Which of the crystals of four elements has the wanted volume per atom

Our goal is a crystal with a volume per atom of 11.169 Å³, allowing 0.700 Å³ either way. There are 9 crystals of four elements to choose from, and each calculation, done with PBEsol in GPAW 26.7.0, covers one of them. For every candidate the mean atomic mass is already known. Here it is:

```
candidate           mean atomic mass (u)
TaPb2BiO6 (Pmna)                      90
Nb4VC2N3 (P-6m2)                      49
ZrMo2CN2 (I4/mmm)                     54
GaBSbAs (R3m)                         69
MgCd5Te3Se3 (P3m1)                   101
AlInSbAs (R3m)                        85
Hf6SiSnB (P-6)                       137
ZrTi2NbGe4 (P2/m)                     71
Sc2GeTe2S2 (I-4m2)                    69
```

This trend holds for crystals of four elements in earlier results: a higher mean atomic mass mostly comes with a larger volume per atom. It helps us decide which candidate to try.

1. Starting with AlInSbAs, we get 28.378 Å³.
2. Since the result exceeds the target, the next candidate has a lower mean atomic mass. This is ZrMo2CN2 (54 u), which gives 10.686 Å³.

This crystal fits the target, and the search is done.